# Setting the lattice parameter a of Zn2SeS (P-4m2) by share of Zn replaced by Mn

Calculations with PBEsol in GPAW 26.7.0 are used to locate the share of Zn replaced by Mn at which the lattice parameter a of Zn2SeS (P-4m2) equals 3.884 Å to within 0.001 Å. Runs are available only at 0, 6.25, 12.5 and 25 %.

We begin at 25 % and obtain 3.908 Å. The first result, obtained at the outermost setting, exceeds the target. All remaining settings therefore lie in one direction, and the next run, with 6.25 %, gives 3.889 Å. A linear estimate from the last two runs puts the target near 1.3 %. The closest setting available is 0 %, and it yields 3.884 Å. This is within the tolerance, and the search ends.